I looked for an electron affinity of 5.446 eV, within 0.100 eV, among 12 films that contain oxygen. Each candidate was calculated in turn, using PBEsol in the unnamed code.

Earlier calculations give the band gap for each candidate:

```
candidate       crystal structure                     film  band gap (eV)
LaNbO4(101)                I4_1/a                    9.7 Å          3.998
ZnGeO3(10-11)                 R-3                    4.1 Å          2.241
LiInO2(100)              I4_1/amd                    6.5 Å          1.867
Ca2SnO4(100)                 Pbam                   14.3 Å          1.845
MgO(110)                        –  10 Å, Mg at the surface          2.108
MoO2(111)                       –    8 Å, O at the surface          0.149
MoSnO4(110)                I4_1md                    4.7 Å          2.823
CoAs2O6(11-20)              P-31m                    9.6 Å          0.260
ThSiO4(110)              I4_1/amd                    7.6 Å          4.115
CdHClO(11-20)              P6_3mc                    5.5 Å          2.881
BiVO4(101)                 I4_1/a                    9.3 Å          2.478
Ba2SnPbO6(100)                  –    9 Å, O at the surface          0.495
```

Earlier results for films that contain oxygen show that those with a larger band gap mostly have a smaller electron affinity. I used that to pick the next candidate.

The first candidate was CoAs2O6(11-20). Its electron affinity came out at 5.923 eV. The result was above the target. So I went to a larger band gap and chose Ba2SnPbO6(100) (0.495 eV). That gave 5.438 eV. That matches 5.446 eV within the tolerance. This is the one. It took two runs.